At which strain along [0001] under uniaxial stress does the density of SiC (P6_3mc) come to 3.119 g/cm³? We accept results within 0.006 g/cm³. The calculations use non-SCC DFTB in DFTB+ 25.1. Only the following settings are possible for the runs: -1.5, 0, +1.5 and +3 %.

The first run is at 0 %. It gives 3.158 g/cm³.

The result was too high, so the setting had to change. From physics, stretching a crystal usually lowers its density. This points to +1.5 %, which gave 3.118 g/cm³.

That is close enough to the target of 3.119 g/cm³. The search stops here.

If we interpolate between the runs, the value would be exactly 3.119 g/cm³ at about +1.46 %.